## Identifying crystals that contain tin with a target effective electron mass

Which of 10 crystals that contain tin has an effective electron mass of 0.220 mₑ, within 0.030 mₑ? To answer this, the effective electron mass is calculated candidate by candidate at the PBE level using VASP 6.6.1. The table below gives the band gap of each candidate, taken from previous calculations.

```
candidate    structure  band gap (eV)
Hf3SnO8         P4/mmm          1.639
HfSn3F10          Pmmm          2.219
MgHg3Sn2Se8         C2          0.407
Ba2Sn3PbO9      P4/mmm          0.657
MgNb2SnO8         Amm2          2.020
HfSiSnO6            P2          3.373
CaSnF6             R-3          5.386
TiSnSe4            I-4          0.535
HfSi2SnO8         Cmmm          2.567
Si5SnPbC5           P3          1.082
```

The choice of candidates is guided by the observation, from earlier results for crystals that contain tin, that a larger band gap tends to coincide with a larger effective electron mass.

For the first candidate, MgHg3Sn2Se8, the calculated effective electron mass is 0.070 mₑ. Since the result lies below the target, the next candidate should have a larger band gap. The choice is Si5SnPbC5 (1.082 eV), giving 0.326 mₑ. Joining the two most recent results with a straight line indicates a band gap of roughly 0.803 eV. Ba2Sn3PbO9, at 0.657 eV, is the closest remaining choice and returns 0.185 mₑ. On the basis of the results obtained and the rule guiding the search, the sought crystal is expected to have a band gap between 0.657 eV and 1.082 eV. None of the remaining untested candidates falls within this interval, and the search therefore ends without a match after three runs. The closest result was obtained for Ba2Sn3PbO9, at 0.185 mₑ.